Setting the shear modulus of ZnSiN2 (R-3m) by adjusting the biaxial strain in the (11-20) plane

For ZnSiN2 (R-3m), I determine with PBEsol calculations in Quantum ESPRESSO the biaxial strain in the (11-20) plane at which the shear modulus comes to 150.7 GPa within 3.0 GPa. Calculations were feasible at -2, -1, 0, +1 and +2 % and at no other setting.

At 0 %, the first calculation yields 126.8 GPa. The value so far falls short of the target. To find the right direction, I make a second run at -1 % and find 139.3 GPa. A linear estimate from the last two points gives about -1.9 %. I therefore run at -2 %, the nearest available setting, and get 150.8 GPa. This matches the target of 150.7 GPa within the tolerance, so I stopped the search after three runs.